Here we search for the biaxial strain in the (001) plane at which the mean nearest-neighbour distance of Hf2TiMoSi4 (Pm) equals 2.502 Å to within 0.003 Å, using PBE in VASP 6.6.1. We can only run the calculation at -2, -1, 0, +1 and +2 %.

Our first run is at 0 % and gives 2.523 Å. So far the result is too high. We know that stretching a crystal usually moves its atoms apart, and that points the search toward -2 %. The run with -2 % gave 2.486 Å.

Drawing a straight line through the last two results puts the target at about -1.1 %. We run at -1 %, the closest setting available, and get 2.504 Å. This is close enough to the target of 2.502 Å, and the search ends after three runs.